We determine the biaxial strain in the (100) plane at which Al2GaN3 (I4/mmm) attains a phonon-limited electron mobility at 300 K in the strained plane of 423.3 cm²/(V s) to within 6.0 cm²/(V s), using PBEsol in Quantum ESPRESSO. The mobility also draws on other calculations: HSE06 bands from VASP, and GGA electron–phonon couplings from Quantum ESPRESSO. No setting other than -2.25, -1.5, -0.75 and 0 % can be sampled.

The search begins at 0 %, with a result of 300.1 cm²/(V s).

The first run used a setting at one end of the available range and gave a value below the target, so only settings on one side remain. The next run, at -0.75 %, gives 318.8 cm²/(V s).

Right direction, insufficient step: we continue to -2.25 % and obtain 419.1 cm²/(V s).

No further adjustment is required, as this result meets the tolerance.